The task is to find the thickness of a film with (11-20) faces that brings the ionisation energy of AlGa2InSb4 (R3m) to 4.847 eV within 0.020 eV. I use r2SCAN in VASP 6.6.1 for each run. I can only carry out calculations at 4.4, 6.6, 8.8 and 11 Å and at no other setting.

Starting at 6.6 Å, I get 4.907 eV. Since the result is too high and a single run shows no direction, I add a run at 11 Å. It yields 4.813 eV. Between 6.6 Å and 11 Å the result passes the target, so my next run is at 8.8 Å. It yields 4.860 eV. This is within the tolerance, so the search ends here after three runs.